Using HSE06@PBE in GPAW, the band gap was computed candidate by candidate to find, among 13 crystals that contain magnesium, one at 1.07 eV within 0.20 eV. Structural relaxation had been performed beforehand with r2SCAN. The mean atomic mass, already known for every candidate, is listed in the following table.

```
candidate   structure  mean atomic mass (u)
Mg3HgS4          P3m1                 50.22
MgGe2O5           P-1                 31.20
NaMgBO3          C2/c                 17.68
MgZn4O5          P3m1                 36.58
MgPbSe2          R-3m                 97.36
MgO         rock salt                 20.15
MgCd7Se2S6       P3m1                 72.59
Li2MgSnS4          Pc                 35.64
MgZn2Te3         Imm2                 89.64
MgCdC2S6          R-3                 35.31
CaMg3F8         Pm-3m                 22.08
KMgCO3F         P-6m2                 20.34
Mg3Te2Se         Imm2                 67.85
```

Earlier results for crystals that contain magnesium showed that those with a higher mean atomic mass mostly had a smaller band gap. This trend guided the choice of candidates.

The first candidate was MgCd7Se2S6, with a calculated band gap of 1.64 eV. As the result was too high, MgZn2Te3 followed, with a higher mean atomic mass of 89.64 u. It gave 2.37 eV. With MgZn2Te3, the result moved in the wrong direction, which indicated that the mean atomic mass was not all that counted. Further candidates were calculated. As the result was too high, MgPbSe2 followed, with a higher mean atomic mass of 97.36 u. It gave 1.17 eV. This crystal was accordingly the one sought, and no further candidates were examined after three runs.